This section determines the biaxial strain in the (0001) plane at which SiGeN2 (R3m) has an in-plane stress of -3.874 GPa, within 0.800 GPa, using PBE+D3(BJ) in Quantum ESPRESSO 7.5. Runs are restricted to -2, -1, +1 and +2 %, and no intermediate settings can be computed.

Starting at -2 %, the calculation yields -9.260 GPa. Because more stretching needs more tensile stress, a value that is too low calls for a move toward -1 %. The run there gives -4.419 GPa. That is close enough to -3.874 GPa, so the search stops after two runs.